Which of 13 films that contain gallium has a surface energy of 0.51 J/m², within 0.07 J/m²? To find out, we calculate the surface energy with LDA in CP2K, one candidate at a time.

The table below collects the mean nearest-neighbour distance of each candidate, taken from earlier calculations.

\begin{tabular}{lrrr}
\hline
candidate & crystal structure & film & mean nearest-neighbour distance (Å) \\
\hline
AlGa2As3(010) & Imm2 & 6.0 Å & 2.4265 \\
GaSb(110) & zinc blende & 4.3 Å & 2.5779 \\
Ga2SbP(11-20) & P3m1 & 8.1 Å & 2.3858 \\
GaInP2(11-20) & R3m & 7.9 Å & 2.3034 \\
Ga3As2P(010) & Imm2 & 11.8 Å & 2.3649 \\
GaP(110) & zinc blende & 7.8 Å & 2.3158 \\
AlGaSbP(11-20) & R3m & 6.2 Å & 2.4097 \\
Ga2O3(0001) & R-3c & 9.0 Å & 1.8709 \\
GaAlN2(11-20) & P3m1 & 9.5 Å & 1.8477 \\
AlGaCu2O4(10-10) & P-3m1 & 12.6 Å & 1.8545 \\
GaInSeS(100) & Pmn2\_1 & 3.9 Å & 2.4483 \\
Al2GaAs2P(010) & Imm2 & 11.9 Å & 2.3718 \\
AlGaInN3(001) & P2\_1 & 9.8 Å & 1.8858 \\
\hline
\end{tabular}

The choice is guided by a pattern seen earlier in films that contain gallium. Those whose mean nearest-neighbour distance is larger mostly have a lower surface energy. Our first calculation, for Ga2O3(0001), gives 1.36 J/m². The result is above the target, so we turn to a crystal with a larger mean nearest-neighbour distance, namely GaP(110) (2.3158 Å), which gives 1.00 J/m². That is too high, so the next pick has a larger mean nearest-neighbour distance: GaSb(110), at 2.5779 Å. It gives 0.54 J/m². This crystal fits the target of 0.51 J/m², and the search ends here.